**The band gap of crystals of space group P2: a search for a set value**

We look for a band gap of 2.463 eV, within 0.100 eV, among 11 crystals of space group P2. Each candidate is calculated separately. The method is PBE+D3(BJ), the program VASP.

The table shows the mean nearest-neighbour distance for each candidate. These values come from earlier calculations.

```
candidate,mean nearest-neighbour distance (Å)
TaAlCl8,2.217
Ta2AlBiSe8,2.573
ZrHfF8,2.115
ZrTiSn2S8,2.474
TaInCl8,2.344
YTaBr8,2.552
ZrHfI4Cl4,2.561
ZrHfBr8,2.544
HfTiI8,2.708
ZrHfCl4F4,2.142
TaGaCl8,2.242
```

Earlier results for crystals of space group P2 show a pattern. Those with a larger mean nearest-neighbour distance mostly have a smaller band gap. We use this to choose the next candidate.

1. The first candidate is ZrHfBr8. Its band gap comes out as 2.776 eV.
2. This is too high. So we pick a crystal with a larger mean nearest-neighbour distance: Ta2AlBiSe8, with 2.573 Å. It gives 0.000 eV.
3. Too low. We need a smaller mean nearest-neighbour distance, so we take YTaBr8 (2.552 Å). It gives 1.411 eV.

The search is over, and it found nothing. By the results and the search rule, the mean nearest-neighbour distance of the wanted crystal should be between 2.544 Å and 2.552 Å. No untried candidate has a value there. The best result was that of ZrHfBr8, which gave 2.776 eV.